# Finding the share of Ge replaced by Si that gives Fe2GeSn (P-6m2) the maximum zone-centre vibration frequency we want

Suppose we want the maximum zone-centre vibration frequency of Fe2GeSn (P-6m2) to be 300.8 cm⁻¹, give or take 7.0 cm⁻¹. What share of Ge replaced by Si is needed? Calculations with PET-OMat-S, using UPET, will tell us. Runs are possible at 0, 33.3, 66.7 and 100 %, and at no other settings in between or beyond these.

A first run at 66.7 % returns 351.6 cm⁻¹. Since the result is too high and one point tells us nothing about the direction, we add a run at 100 %. This gives 353.8 cm⁻¹. The last step went the wrong way, so we try 33.3 %, on the other side. It gives 324.1 cm⁻¹. We moved in the right direction, but not by enough. The next run is further on, at 0 %, and gives 287.5 cm⁻¹. Neither 0 % nor 33.3 % gives a result within the tolerance, even though the target of 300.8 cm⁻¹ lies between them and they are adjacent settings. The closest result is 287.5 cm⁻¹, from 0 %. If we join the two results with a straight line, the target is reached at about 12 %.

The table below lists every run described above, in the order in which they were carried out.

<table>
<tr><th>share replaced (%)</th><th>max. vibration at Γ (cm⁻¹)</th></tr>
<tr><td>66.7</td><td>351.6</td></tr>
<tr><td>100</td><td>353.8</td></tr>
<tr><td>33.3</td><td>324.1</td></tr>
<tr><td>0</td><td>287.5</td></tr>
</table>